At what share of P replaced by Si does the distance to the site's neighbours of AlGaIn2P4 (Pm) reach 2.47 Å, to within 0.01 Å? We answer this with r2SCAN calculations in the unnamed plane-wave code. Since calculations could be done at 0, 6.25, 12.5 and 25 % only, the question must be answered among these values.

A first calculation at 6.25 % yields 2.49 Å. We are above the target, but one result is not enough to fix the direction. A run at 25 % gives 2.53 Å. This went the wrong way, and the next run is therefore at 0 %, on the opposite side, giving 2.47 Å. That is close enough to 2.47 Å, and the search stops after three runs.